Which share of Ba replaced by Cd brings the density of BaO (rock salt) to its target value

The question for this part of the work was at what share of Ba replaced by Cd the density of BaO (rock salt) comes to 7.798 g/cm³, within 0.100 g/cm³. We answered it with MACE-MPA-0 calculations in MACE. Only the settings 0, 25, 50, 75 and 100 % were available for runs, and no values between them have been computed.

We began at 50 % and obtained 6.498 g/cm³. The result lay too low. To learn which way to move, we ran a second calculation at 25 %, giving 6.088 g/cm³. The value moved away from the target, so we went back past the earlier setting to 100 % and obtained 7.842 g/cm³. The result matches the target of 7.798 g/cm³ within the tolerance, and with three runs made the search was finished.